We determine the strain along [0001] under uniaxial stress for which the mean nearest-neighbour distance of CdS (wurtzite) equals 2.524 Å within 0.001 Å, and we do so by running PBEsol calculations in the unnamed code. The calculations are possible at -2, -1, 0, +1 and +2 % and at no other setting.

We begin with a run at 0 %, which gives 2.521 Å. So far the result is too low. We know that stretching a crystal usually moves its atoms apart. This points to +2 %, which yields 2.526 Å. Drawing a straight line through the last two results, we place the target at about +1.2 %. At +1 %, the nearest setting we can use, the result is 2.523 Å. The search stops here, with three runs in total, because this value matches 2.524 Å closely enough.